Finding the biaxial strain in the (001) plane at which Li2O (antifluorite) reaches a chosen volume per atom

The task in this exercise is to find the biaxial strain in the (001) plane that brings the volume per atom of Li2O (antifluorite) to 7.57 Å³, to within 0.02 Å³, using PBEsol as implemented in ABINIT. Calculations are available only at the following settings: -3, -2, -1 and 0 %.

Starting at 0 %, the calculation yields 7.99 Å³. So far the result is too high. We know that stretching a crystal usually gives it more volume. Following that, the next run uses −1 % and yields 7.85 Å³. The linear estimate from the last two runs is about −3.0 %. Taking the nearest setting, −3 %, we find 7.57 Å³. With this result inside the tolerance, the search ends after three runs.